Which of 11 crystals of space group I-4 has a band gap of 1.01 eV, to within 0.20 eV? Candidates are calculated one after another with LDA in GPAW. Previous calculations give the following values of the volume per atom for the candidates.

| candidate | volume per atom (Å³) |
|---|---|
| MgCdSi2P4 | 20.3 |
| LiIn2AgS4 | 22.3 |
| GaInCu2Se4 | 22.1 |
| SiGeO4 | 14.8 |
| AlPO4 | 15.1 |
| SnSiO4 | 17.1 |
| MgBePb2As4 | 25.0 |
| AlGaAg2Te4 | 28.8 |
| ZrSi5N8 | 10.3 |
| In4Sb2AsP | 29.3 |
| GaCu2BSe4 | 18.5 |

Earlier results for crystals of space group I-4 show that those with a larger volume per atom mostly have a smaller band gap. This trend guides the choice of the next candidate.

The first candidate is SnSiO4, whose band gap comes out as 3.34 eV.

That is too high, so the next candidate has a larger volume per atom: MgBePb2As4, at 25.0 Å³. It gives 0.00 eV.

Linear estimation from the two latest results points to a volume per atom near 22.6 Å³. The remaining candidate closest to this is LiIn2AgS4 (22.3 Å³), for which the result is 1.18 eV.

The deviation from the target is within the tolerance, which identifies this crystal as the one sought.